The search here runs through 11 crystals that contain antimony, looking for a net spin moment per atom of 1.46 μB within 0.05 μB. Each candidate is calculated in turn with WC, using FLEUR MaX-R8.1. The atoms sit where a prior relaxation with PBE placed them.

As a starting point, here is the density of states near the Fermi level of each candidate from earlier calculations.

| candidate | structure | DOS within 0.2 eV of the Fermi level (states/eV per atom) |
|---|---|---|
| Ni2WSb | Heusler | 1.3 |
| Nd2SbO2 | I4/mmm | 5.2 |
| VNi2Sb | Heusler | 1.1 |
| InCoAu2Sb | P3m1 | 1.1 |
| MnNiSb | half-Heusler | 0.3 |
| MnNi2Sb | Heusler | 0.6 |
| Mn2NiAuSb2 | R3m | 0.2 |
| CrSb | NiAs type | 0.6 |
| PrSbTe | P4/nmm | 4.5 |
| MnPdSb | half-Heusler | 0.3 |
| MnCuSb | half-Heusler | 0.5 |

Earlier results for crystals that contain antimony show that those with a higher density of states near the Fermi level mostly have a smaller net spin moment per atom, which helps guide the choice. A calculation for PrSbTe opens the search and yields 0.63 μB. To bring the value up, a crystal with a lower density of states near the Fermi level is chosen: Ni2WSb, at 1.3 states/eV per atom. It gives 0.00 μB. Against expectation, Ni2WSb lands further from the target. Clearly density of states near the Fermi level alone does not decide the outcome, and the search continues. Since the value is below the target, Mn2NiAuSb2 follows, its density of states near the Fermi level of 0.2 states/eV per atom being lower. It returns 1.49 μB. This is the crystal the search was looking for, found after three runs.